Calculations with PBEsol in Quantum ESPRESSO determine at which biaxial strain in the (001) plane the elastic constant C13 of TiSi2C3 (I-4m2) comes to 137.0 GPa within 0.8 GPa. The available settings are limited to 0, +1, +2 and +3 %.

Our starting point is 0 %, with a result of 139.4 GPa.

Because the first run already sits at the end of the available range and its result is too high, the search continues on the one remaining side with +2 %, which yields 131.7 GPa.

From a straight line through the two most recent runs, the target lies at roughly +0.6 %. At +1 %, the closest available setting, we find 135.6 GPa.

None of the available settings gives a result within the tolerance. The results for the neighbours 0 % and +1 % enclose the target of 137.0 GPa, and +1 % lies nearest with 135.6 GPa. Interpolating linearly between them gives roughly +0.6 % for the target.

All runs from the procedure above appear in the following table in the order we carried them out.

```
strain (%)  C13 (GPa)
0               139.4
2               131.7
1               135.6
```